Band gap of GaInAsP (P3m1) as a function of share of Ga replaced by Al

Goal: the share of Ga replaced by Al where GaInAsP (P3m1)'s band gap comes to 0.8 eV, within 0.1 eV. Calculations are done with PBE+D3(BJ) in VASP. We can run the calculation at 0, 33.3, 66.7 and 100 % only.

At 33.3 %, the first run gives 0.2 eV.

Too low, and one run gives no direction. A second run follows at 66.7 %. It gives 0.5 eV.

The direction was right, but the step was too short. So we go on to 100 %. The result is 0.8 eV.

This is within the tolerance of the target value. We stop here after three runs.